Which of 16 crystals of space group C2 has a longitudinal speed of sound of 3.715 km/s, to within 0.100 km/s? The longitudinal speed of sound is calculated for one candidate after another with PET-OMat-S in UPET.

For all candidates the mean atomic mass is known in advance, as the table shows.

```
candidate       mean atomic mass (u)
Si3GeO8                           24
In2Cu2SeS3                        66
Si3Pb3N8                          58
Si3Ge2SnN8                        33
ZrSiO4                            31
VCoNi3Mo                          64
HfAg2WO6                          67
Al3Mo3Si2Ge                       55
Ga3In2As5                         81
Cu6TeSCl2                         61
Mg3HgGe2Se8                       75
CoCu2SnS4                         54
Si5Ge7                            54
Al3InCu2Au2Te8                   109
Mg2Hg2Ge3PbAs8                    92
Ta3Nb3C4N2                        75
```

For crystals of space group C2, earlier results indicate that longitudinal speed of sound mostly falls where mean atomic mass is higher. The search uses this to pick candidates. The search begins with VCoNi3Mo, which gives 6.061 km/s. Since the result is above the target, Al3InCu2Au2Te8 is chosen next for its higher mean atomic mass of 109 u. Its result is 3.466 km/s. The value lies below the target. A candidate with a lower mean atomic mass is needed. Mg2Hg2Ge3PbAs8, at 92 u, gives 3.696 km/s. With this result the crystal that was looked for has been found.